The task is to find, among 13 sheets that contain tin, one with an electron affinity of 2.31 eV within 0.10 eV. Each candidate is calculated in turn with r2SCAN+D3(BJ) in VASP. The crystal structures were relaxed beforehand with another method, PBE+D3(BJ). Known band gaps of the candidates, from earlier calculations, are listed below.

| candidate | form | band gap (eV) |
|---|---|---|
| Mg2SnBr6 | single layer | 3.17 |
| SnPbO2 | 2 layers | 1.93 |
| SnO2 | single layer | 3.16 |
| SnSe2 | single layer | 1.04 |
| Sn3Se2S4 | single layer | 1.27 |
| SnO | single layer | 3.39 |
| SnS2 | parallel, S over Sn | 1.66 |
| SnSeS | single layer | 1.22 |
| BaSnF4 | 2 layers | 3.82 |
| Na2SnH6O6 | single layer | 4.63 |
| GeSn3Se8 | single layer | 0.65 |
| SnPb3I8 | 2 layers | 2.49 |
| MgSn2O3 | 2 layers | 1.34 |

For sheets that contain tin, earlier results suggest that a larger band gap mostly comes with a smaller electron affinity. The candidates are picked with this in mind. For SnS2, the first candidate, the calculation gives 5.39 eV. Too high. Next is Na2SnH6O6, chosen for its larger band gap of 4.63 eV, and it gives 1.67 eV. A straight line through the last two results puts the target at a band gap of about 4.12 eV. Of the crystals left, BaSnF4 comes nearest (3.82 eV) and gives 2.08 eV. Drawing a straight line through the last two results gives a band gap of about 3.37 eV for the target. Next, then, is SnO (3.39 eV), with 2.32 eV. This is the crystal that was looked for, so the search ends here.